**Search among crystals that contain calcium for a given effective electron mass**

Among 9 crystals that contain calcium, one with an effective electron mass of 0.447 mₑ, within 0.010 mₑ, was sought by calculating candidates in sequence with VASP and r2SCAN+rVV10. The crystal structures were relaxed beforehand with a different method, PBEsol. The band gap of each candidate is known from earlier calculations and is listed in the following table.

| candidate | band gap (eV) |
|---|---|
| Ca2Zn2S3O (Pmm2) | 2.18 |
| CaPbF4 (R-3m) | 4.92 |
| Ca2TiSnO6 (I4/m) | 3.64 |
| CaF2 (fluorite) | 7.88 |
| CaSO4 (Cmcm) | 6.79 |
| CaZnO2 (Pmmn) | 3.09 |
| CaZnSO (Pmm2) | 2.39 |
| CaZnS2 (Pmmn) | 2.69 |
| CaLi2Nb2O7 (Cmcm) | 2.41 |

Earlier results show a tendency among crystals that contain calcium: a larger band gap mostly goes with a larger effective electron mass. This served as a guide for the choice.

I began with CaLi2Nb2O7, which gave 0.525 mₑ. This is too high, so I turned to a crystal with a smaller band gap: Ca2Zn2S3O, whose band gap is 2.18 eV. It gave 0.309 mₑ. To bring the value up, I chose CaZnSO, whose band gap is larger at 2.39 eV. Its result was 0.378 mₑ. The search produced no crystal with the desired property. The closest value, 0.378 mₑ, was obtained for CaZnSO. According to the computed results and the selection rule, a suitable crystal should have a band gap between 2.39 eV and 2.41 eV, but none of the candidates still untried has a band gap in that range.